Which of the crystals of space group Pm-3m has the maximum zone-centre phonon frequency without LO shift I want?

The task: find among 12 crystals of space group Pm-3m one whose maximum zone-centre phonon frequency without LO shift is 272.53 cm⁻¹, within 20.00 cm⁻¹. I worked through the candidates one at a time with MACE-MPA-0 in MACE 0.3.16. Here is the bulk modulus of each candidate, as found in earlier calculations.

```
candidate  bulk modulus (GPa)
BaCa3O                  26.37
LiNi3C                 167.28
Sc3AlO                  90.53
Sc3GaO                 105.32
Pb4SeS3                 48.15
HfTa3C4                354.22
Ti4C3N                 289.33
Sc3InO                  92.91
Sc3GaN                 114.81
ZrHf3N4                275.39
Fe4C                   231.34
Ca3GaO                  53.19
```

Earlier results offer a useful hint for crystals of space group Pm-3m. Those with a higher bulk modulus mostly also have a higher maximum zone-centre phonon frequency without LO shift, so I chose with that in mind.

1. I began with Pb4SeS3 and got 100.31 cm⁻¹.
2. That is too low, so next comes a crystal with a higher bulk modulus: LiNi3C, with 167.28 GPa. It gives 590.26 cm⁻¹.
3. Fitting a straight line to the last two results suggests a bulk modulus of about 90.02 GPa. The nearest remaining candidate, Sc3AlO with 90.53 GPa, gives 425.88 cm⁻¹.
4. Since the value is too high, I chose Ca3GaO, with a bulk modulus of 53.19 GPa, which is lower. The result is 263.67 cm⁻¹.

With this, the search is over: this crystal is the one I was after.